Search over 12 yttrium-doped crystals for a change in volume per atom of -0.572 %, within 0.100 %. Method: PBEsol. Program: the unnamed code. One candidate per run.

The distance to the site's neighbours of each candidate is known from earlier calculations. The table lists them.

```
candidate   crystal structure                     defect  mean distance to neighbours (Å)
ScAlIn2O6                  R3  Y-doped, cell of 40 atoms                           2.2154
Hf3TiO8                 P-43m  Y-doped, cell of 48 atoms                           2.1119
AuSn                NiAs type  Y-doped, cell of 32 atoms                           3.0072
SrHfP2                   R-3m  Y-doped, cell of 28 atoms                           2.8630
HfN                 rock salt  Y-doped, cell of 32 atoms                           2.3188
LiZrAlPd                F-43m  Y-doped, cell of 32 atoms                           2.7932
LaBi2                    Cmce  Y-doped, cell of 24 atoms                           3.3527
ThSi                     Pnma  Y-doped, cell of 32 atoms                           3.0447
ScTaO4                   P2/c  Y-doped, cell of 24 atoms                           2.2301
Hf2AlPt2Sb              I-42d  Y-doped, cell of 24 atoms                           3.0104
ThSbTe                 P4/nmm  Y-doped, cell of 24 atoms                           3.2183
SrSiO3       cubic perovskite  Y-doped, cell of 40 atoms                           2.5341
```

For yttrium-doped crystals, earlier results indicate that the change in volume per atom is mostly smaller where the distance to the site's neighbours is larger. The search uses this to decide which candidate to try.

First candidate: Y-doped Hf3TiO8, with 1.716 %. This is too high. The next candidate is Y-doped LiZrAlPd, whose distance to the site's neighbours is larger, at 2.7932 Å. It gives 1.573 %. That is too high. So the next candidate has a larger distance to the site's neighbours: Y-doped LaBi2, with 3.3527 Å. It gives -0.971 %. A linear estimate from the last two results gives a distance to the site's neighbours of about 3.2649 Å. The nearest candidate left is Y-doped ThSbTe (3.2183 Å). Result: -0.598 %. This crystal meets the target. Done.